Among 12 crystals that contain nickel, we looked for one with a density of states near the Fermi level of 0.517 states/eV per atom, within 0.030 states/eV per atom. The density of states near the Fermi level was calculated with PBE in GPAW 26.7.0, candidate by candidate. Before these calculations, the structures were relaxed with PBEsol.

The mean atomic mass did not need calculating. It was known for all candidates, as follows.

```
candidate	structure	mean atomic mass (u)
Ni2Au	Immm	104.79
Al5Ni2Cu	Pm	39.48
Co3NiSi3Ge	Pm	49.05
NiPb2TeSe2	P3m1	126.44
AlCoNiIr	Pmmm	84.21
Ni4CuAgSn2	P4/mmm	80.45
NiPtMo	Imm2	116.57
NiSe	P4_2/mmc	68.83
Ni2AgAu	Pmm2	105.56
Co2Ni2Si3Ge	Pm	49.02
Co2NiCu	Cmmm	60.03
LuNi2B2C	I4/mmm	54.33
```

For crystals that contain nickel, earlier data linked mean atomic mass and density of states near the Fermi level. A higher mean atomic mass mostly came with a higher density of states near the Fermi level. That guided which candidate we tried.

The first candidate was Co2Ni2Si3Ge. Its density of states near the Fermi level came out as 0.341 states/eV per atom. The value fell short, so we moved to a higher mean atomic mass. Co2NiCu, at 60.03 u, gave 1.123 states/eV per atom. A straight line through the last two results put the target at a mean atomic mass of about 51.50 u. Of the crystals left, Co3NiSi3Ge came nearest, with 49.05 u. It gave 0.404 states/eV per atom. Fitting a straight line to the last two results gave a mean atomic mass of about 50.78 u. The next run was on LuNi2B2C, with 54.33 u. The value was 0.488 states/eV per atom. This was the crystal we were looking for. The search stopped.